Which of 11 crystals of space group C2 has a density of states near the Fermi level of 0.243 states/eV per atom, to within 0.004 states/eV per atom? To answer this, candidates are calculated one after another with HSE06 in the unnamed plane-wave code. Earlier calculations provide the mean nearest-neighbour distance for every candidate, as given in the following table.

| candidate | mean nearest-neighbour distance (Å) |
|---|---|
| AuPd5C2 | 2.0509 |
| ZrTiSi3Ge | 2.6084 |
| TiTaSi3Ge | 2.5455 |
| NiCu4Sn | 2.5764 |
| NiPd5C2 | 1.9715 |
| HfTiSi3Ge | 2.5982 |
| Cu4AgSn | 2.6313 |
| Cu4AuSn | 2.6423 |
| TiNbSi3Ge | 2.5484 |
| CoPd5C2 | 1.9484 |
| Pd5PtC2 | 2.0402 |

Among crystals of space group C2, a larger mean nearest-neighbour distance has in earlier results mostly gone with a lower density of states near the Fermi level, and the selection is guided accordingly.

1. Starting with Cu4AgSn, one obtains a density of states near the Fermi level of 0.217 states/eV per atom.
2. As the result falls short of the target, the next candidate should have a smaller mean nearest-neighbour distance. TiTaSi3Ge, at 2.5455 Å, is chosen and yields 0.191 states/eV per atom.
3. Contrary to expectation, the result for TiTaSi3Ge moves away from the target. Since the mean nearest-neighbour distance does not account for everything, the search is continued. Since the result is too low, the search moves to a smaller mean nearest-neighbour distance. The candidate AuPd5C2, whose mean nearest-neighbour distance is 2.0509 Å, gives 0.245 states/eV per atom.

It is thus the crystal that was sought, and the search ends here.